The target is an in-plane stress of 3.643 GPa for W4Se5S3 (Pm), with an accepted deviation of 0.400 GPa. The required biaxial strain in the (001) plane is found from a series of rev-vdW-DF2 calculations in VASP. Runs are possible at the following settings only: -1.6, -0.8, +0.8 and +1.6 %.

Starting at -0.8 %, the first result is -2.042 GPa. The next setting is +0.8 %, since the value so far is too low and more stretching needs more tensile stress. The run with +0.8 % returns 1.925 GPa. From a linear estimate based on the last two results, the target is expected near +1.49 %. The closest setting that can be used is +1.6 %, where 3.736 GPa is obtained. This is within the tolerance around the target of 3.643 GPa, and the search is ended after three runs.